Using VASP with PBEsol, we calculate the formation energy of 8 crystals that contain titanium one at a time, until one reaches −2.461 eV/atom within 0.080 eV/atom.

For reference, we list the mean nearest-neighbour distance of each candidate. These values come from earlier calculations.

| candidate | mean nearest-neighbour distance (Å) |
|---|---|
| HfTi6C2N5 (R3m) | 2.124 |
| TiNbSiGeO8 (I-4m2) | 1.750 |
| Ti2MoSi5Ge (Cm) | 2.618 |
| HfTiCu2Ge2 (Cmmm) | 2.552 |
| LiTi2Se4 (spinel) | 2.448 |
| ZrTi7N4 (Cm) | 2.066 |
| LaTi2SbO6 (Cm) | 1.997 |
| Hf3Ti3N4 (R32) | 2.134 |

For crystals that contain titanium, earlier results suggest a simple trend: the mean nearest-neighbour distance and the formation energy tend to rise together, so a larger mean nearest-neighbour distance mostly means a higher formation energy. We let this trend guide the search.

1. For ZrTi7N4, the first crystal we calculate, the formation energy is −1.448 eV/atom.
2. Since the value is too high, the next candidate should have a smaller mean nearest-neighbour distance. We take TiNbSiGeO8, with 1.750 Å, which gives −2.497 eV/atom.

So TiNbSiGeO8 is the crystal we were looking for, with a value of −2.497 eV/atom. It took two runs to find it.